We want to find the strain along [010] under uniaxial stress that brings the density of WMo (Imma) to 14.814 g/cm³, give or take 0.010 g/cm³, using PBEsol in VASP. Runs can be done at -2.4, -1.2, 0, +1.2 and +2.4 %, but not at any setting in between or beyond.

The first run, at 0 %, gives 14.958 g/cm³. The value we have is too high, and we know that stretching a crystal usually lowers its density. That points us to +2.4 %. This run gives 14.807 g/cm³. This lies within the tolerance, and we stop here after two runs.